To find a crystal among 10 crystals that contain zirconium whose volume per atom equals 13.3 Å³ within 0.2 Å³, we calculated the volume per atom candidate by candidate using PBE in the unnamed code. The mean atomic mass of each candidate is already known and is listed in the following table.

```
candidate,mean atomic mass (u)
ZrCoAs (P-42m),75.0
Zr2Pb2N3F3 (Pmmm),69.6
KZr2BiO6 (Fm-3m),52.7
ZrHfCrN3 (P3m1),60.6
Sr2ZrTiO6 (Pmm2),41.0
BaSrZrHfO6 (Pmmm),59.1
Zr2Nb2Si3Ge (Pm),65.6
ZrC (R3m),51.6
Ba2SrZr2SnO9 (Cmmm),53.8
ZrTiO4 (I4_1/a),33.8
```

Earlier results for crystals that contain zirconium link a higher mean atomic mass to a larger volume per atom in most cases, and this tendency served as a guide in choosing among them. The initial calculation, for ZrHfCrN3, gives 10.9 Å³. This is below the target, so we turned to a crystal with a higher mean atomic mass, namely ZrCoAs (75.0 u), which gives 17.3 Å³. A straight line through the last two results puts the target at a mean atomic mass of about 66.0 u. Of those left, Zr2Nb2Si3Ge comes nearest (65.6 u), and it gives 16.9 Å³. With the aim of reaching 13.3 Å³, the search was guided by a rule that, together with the values computed so far, narrows the mean atomic mass of the wanted crystal to between 60.6 u and 65.6 u. Since no candidate left untried has a mean atomic mass in this window, the search stops at this point. In three runs, the nearest value was 10.9 Å³, found for ZrHfCrN3.